# Identifying a crystal with a required transverse speed of sound among crystals of space group R-3

The aim of this search is to identify, among 13 crystals of space group R-3, one whose transverse speed of sound equals 1.7 km/s to within 0.1 km/s. Each candidate was calculated individually with VASP 6.6.1 at the PBE level.

The following table lists, for each candidate, the volume per atom established in earlier calculations.

```
candidate  volume per atom (Å³)
La2SnPbO6                  16.6
Li2NbAsO6                   9.9
GaIn3O6                    13.0
Al2O3                       9.2
Sc2AlBiO6                  12.7
WSO6                       10.3
TaPb2BiO6                  15.5
MgHfO3                     11.7
HfNiO3                     11.4
Li2NbVO6                   10.1
Cs2SnH6O6                  13.6
ZnPbCl6                    25.8
LiNbO3                     11.4
```

Among crystals of space group R-3, a larger volume per atom has in earlier results mostly gone with a lower transverse speed of sound. The selection of candidates was guided accordingly. The first candidate is Li2NbAsO6, for which the transverse speed of sound comes out at 5.0 km/s. As the result exceeds the target, we turned to La2SnPbO6, whose volume per atom is larger (16.6 Å³). The calculated value is 2.4 km/s. Being above the target, this result points to a larger volume per atom. ZnPbCl6, with 25.8 Å³, was therefore calculated next and gives 1.7 km/s. This crystal meets the requirement, and no further candidates were examined.